The biaxial strain in the (001) plane at which Zn3TeS2 (I-4m2) reaches a target band gap

Which biaxial strain in the (001) plane yields a band gap of 1.534 eV (within 0.020 eV) for Zn3TeS2 (I-4m2)? We answer with HSEsol calculations in the unnamed plane-wave code. The structures come from a prior relaxation with PBE. Only -4.5, -3, -1.5 and 0 % are available as settings for the runs.

The first run, at 0 %, gives 1.935 eV. We start at the end of the available settings, and the value comes out too high. The remaining settings all lie on one side, so we take -3 % next and find 1.684 eV. A straight line through the last two runs reaches the target at about -4.8 %. The nearest available setting, -4.5 %, gives 1.537 eV. That is close enough to the target 1.534 eV, and the search ends. It takes three runs in total.